### Screening crystals of space group Imm2 that contain arsenic for a set minimum optical phonon frequency

Candidate by candidate, PBEsol calculations in VASP test 12 crystals of space group Imm2 that contain arsenic for a minimum optical phonon frequency within 2.00 cm⁻¹ of 62.11 cm⁻¹.

Each candidate's mean nearest-neighbour distance comes from earlier calculations and appears in the table below.

| candidate | mean nearest-neighbour distance (Å) |
|---|---|
| AlGa4As4P | 2.42 |
| Al3SbAsP | 2.47 |
| Ga3SbAsP | 2.46 |
| Al3GaInAs5 | 2.48 |
| Al2InAs3 | 2.48 |
| B3SbAsP | 2.06 |
| Ga2In3As5 | 2.51 |
| In2BSbAs2 | 2.31 |
| Al3In2As5 | 2.49 |
| AlGa2AsN2 | 2.01 |
| Al3Sb2As | 2.54 |
| AlGa3InAs5 | 2.48 |

In earlier results for crystals of space group Imm2 that contain arsenic, candidates whose mean nearest-neighbour distance is larger mostly have a minimum optical phonon frequency that is lower. This guides which one the search tries. First up is Ga2In3As5, yielding 45.10 cm⁻¹. Too low. We turn to AlGa4As4P, whose mean nearest-neighbour distance is smaller at 2.42 Å, and obtain 63.01 cm⁻¹. That matches the target of 62.11 cm⁻¹, and the search ends after two runs.